### Searching over the biaxial strain in its plane for a chosen band gap of LiBr (single layer)

At what biaxial strain in its plane does LiBr (single layer) get a band gap of 5.253 eV, within 0.010 eV? Calculations with PBE+SOC in FLEUR answer that. Structures came from an earlier relaxation with PBEsol. Runs were only possible at 0, +0.8, +1.6 and +3.2 %, so the answer is limited to those points.

At 0 %, the first calculation comes out at 5.307 eV.

With the first run at the end of the range already too high, the search could only move one way. Running +0.8 % gave 5.257 eV.

Close enough: the result is within tolerance, and two runs were needed in total.